## Reaching a chosen minimum direct gap in Sb2S2O (single layer) by adjusting the strain along the line at right angles to a shortest lattice vector under uniaxial stress

At which strain along the line at right angles to a shortest lattice vector under uniaxial stress does Sb2S2O (single layer) attain a minimum direct gap of 2.86 eV, within 0.01 eV? HSE06 calculations in VASP address this. All structures had previously been relaxed at the r2SCAN level. Runs are available at 0, +1.2, +2.4 and +4.8 % and at no intermediate values.

A first calculation at 0 % returns 2.78 eV. Here the first setting, taken from one end of the range, gave too low a result. Consequently, the search moves to +1.2 %, which gives 2.82 eV.

The linear estimate from the last two runs is about +2.4 %. At +2.4 %, nearest to it, the result is 2.86 eV. This lies within the tolerance of the target, so the search ends after three runs.